Here the goal is a density of 10.625 g/cm³ for Pd3PtRu2Si3 (Amm2), within 0.009 g/cm³, and the setting to vary is biaxial strain in the (001) plane. All runs use PBEsol in GPAW. Keep in mind that calculations could only be done for -1, 0, +1 and +2 %.

I began at +2 % and got 10.439 g/cm³. Here the physics helps: stretching a crystal usually lowers its density. With the current value too low, the search moves to +1 %, giving 10.505 g/cm³. Based on a straight line through the previous two runs, about −0.8 % should do it. Running at −1 %, the nearest option, gives 10.628 g/cm³. With that, the target is met within tolerance and no further runs are needed.